For ZrHfSnS6 (single layer), at which biaxial strain in its plane does the electron affinity come to 5.95 eV within 0.01 eV? This is settled by PBE calculations in GPAW. We can run at -1.2, 0, +1.2 and +2.4 % and at no other settings.

A first calculation at 0 % comes out at 5.88 eV. Too low so far. A second run at -1.2 % is needed to see which way to move. Result: 5.81 eV.

Drawing a straight line through the last two points puts the target near +1.2 %. We run the nearest available setting, +1.2 %, and get 5.95 eV. This meets the target of 5.95 eV to within the tolerance, and the search ends.